Among 11 crystals of space group C2/m, which one has a formation energy close to −0.744 eV/atom? We accept anything within 0.100 eV/atom. Each run is an r2SCAN calculation in VASP.

We start from what earlier calculations give us. That is the volume per atom of every candidate, listed below.

| candidate | volume per atom (Å³) |
|---|---|
| ZnH8Br2N4 | 10.3 |
| SnPb5S6 | 26.3 |
| Al2O3 | 9.4 |
| GeSnTe2 | 29.7 |
| Na2MnO3 | 10.2 |
| NbW2Si4Ge2 | 14.3 |
| Y2AlN3 | 13.0 |
| SrCaCd4As4 | 25.1 |
| ZnPb2O3 | 19.6 |
| YSc2InN4 | 12.6 |
| HfTi2WO8 | 11.2 |

Earlier results for crystals of space group C2/m show a trend. Those with a larger volume per atom mostly have a higher formation energy. We use this to guide the choice.

Take Al2O3 first. It gives −3.352 eV/atom.

Below target. We go to SnPb5S6, with its larger volume per atom of 26.3 Å³, and get −0.627 eV/atom.

A linear estimate from the last two points says the volume per atom should be about 25.6 Å³. The closest remaining candidate is SrCaCd4As4, with 25.1 Å³. Its result is −0.760 eV/atom.

This meets −0.744 eV/atom within the tolerance. So the search has found its crystal.